The task is to find, among 15 point defects in crystals that contain selenium, one whose change in volume per atom is -1.715 % to within 0.100 %. Each candidate is calculated in turn with PBE+D3(BJ) in VASP.

Earlier calculations give the distance to the site's neighbours of each candidate, listed in the table below.

| candidate | crystal structure | defect | mean distance to neighbours (Å) |
|---|---|---|---|
| Sn4Se5S3 | Cm | 12.5% Bi | 2.83 |
| Pt3Te2Se4 | P3m1 | As-doped, cell of 36 atoms | 2.52 |
| ZnSnSe2 | R3m | 25% Al | 2.39 |
| W3MoSe4S4 | P-6m2 | As-doped, cell of 36 atoms | 2.54 |
| Ga4SeS3 | P3m1 | Br-doped, −2.4% biaxial strain in the (0001) plane, cell of 32 atoms | 2.66 |
| Ga2Tl2Se3S | P3m1 | 16.7% P | 2.33 |
| W3MoSe3S5 | Cm | As-doped, cell of 24 atoms | 2.54 |
| Zr2HfSe6 | C2/m | Ta-doped, cell of 36 atoms | 2.60 |
| NbSnSe2S2 | P3m1 | Bi-doped, cell of 24 atoms | 2.97 |
| Mo2Te2SeS | P3m1 | 12.5% Sb | 2.77 |
| WSe2 | P6_3/mmc | V-doped, −4.5% biaxial strain in the (0001) plane, cell of 24 atoms | 2.46 |
| PtTeSe | P3m1 | Sb-doped, cell of 27 atoms | 2.66 |
| Nb2SeS3 | P3m1 | 25% Ta | 2.53 |
| Sb2TeSe2 | R3m | 25% I, −1% biaxial strain in the (0001) plane | 3.13 |
| TaWMo2Se8 | P3m1 | Bi-doped, cell of 36 atoms | 3.02 |

Among point defects in crystals that contain selenium, a larger distance to the site's neighbours mostly goes with a larger change in volume per atom, according to earlier results. This helps us choose the next candidate. A calculation for ZnSnSe2 with 25% Al comes first and yields -0.626 %. This is too high, so we turn to a crystal with a smaller distance to the site's neighbours: Ga2Tl2Se3S with 16.7% P, with 2.33 Å. It gives -1.673 %. The result fits the target of -1.715 %, so this is the crystal we wanted. In all, the search took two runs.